## The bulk modulus of crystals that contain aluminium and the search for a match

Among 10 crystals that contain aluminium, we seek one whose bulk modulus is 166 GPa, within 7 GPa. Calculations with PBEsol in VASP 6.6.1 check the candidates one at a time.

Past calculations have worked out the mean nearest-neighbour distance for each of these crystals. The table below collects them.

| candidate | structure | mean nearest-neighbour distance (Å) |
|---|---|---|
| InAlN2 | P3m1 | 1.953 |
| TiAlN2 | P4/mmm | 2.064 |
| TiAlAu | P6_3/mmc | 2.643 |
| AlIn2Sb3 | P3m1 | 2.742 |
| Al3InN4 | P-43m | 1.939 |
| Al4Ag | I4/mmm | 2.815 |
| Al6Sb3As2P | P3m1 | 2.512 |
| YAl3O6 | R-3 | 1.899 |
| Al6Sb3As2P | P31m | 2.482 |
| AlGa2B3N6 | P31m | 1.648 |

Earlier results give a useful hint, at least for crystals that contain aluminium. The mean nearest-neighbour distances and bulk moduli mostly move in opposite directions. So a candidate with a larger mean nearest-neighbour distance likely has a lower bulk modulus.

We start with TiAlAu. The result is 145 GPa.

That is too low. So the next crystal should have a smaller mean nearest-neighbour distance. We pick Al6Sb3As2P (P3m1), with 2.512 Å. It gives 64 GPa.

Against expectation, Al6Sb3As2P (P3m1) moved the value away from the target. The mean nearest-neighbour distance is only part of the story. We keep looking. To bring the value up, we need a smaller mean nearest-neighbour distance. InAlN2 has 1.953 Å and gives 162 GPa.

So the search has found its crystal. It took three runs.